**How the share of Li replaced by K controls the mean nearest-neighbour distance of LiBr (rock salt)**

Using SIESTA 5.4.2 and PBE+D3, we look for the share of Li replaced by K at which the calculated mean nearest-neighbour distance of LiBr (rock salt) equals 2.722 Å, allowing a deviation of 0.030 Å. The set of possible settings is fixed: runs can be made at 0, 25, 50, 75 and 100 %, but not at any other value.

At 100 %, where we start, the calculation gives 3.324 Å.

Since the first run already sat at an end of the range and came out too high, the search can only move the other way. 50 % gives 3.087 Å.

The direction was right, the distance too small. Going on to 25 %, we get 2.934 Å.

The last step went in the right direction but not far enough, so we go on to 0 %, which gives 2.716 Å.

That is close enough to the target of 2.722 Å, and the search stops after four runs.

An interpolation between the runs places the exact value of 2.722 Å at about 0.7 %.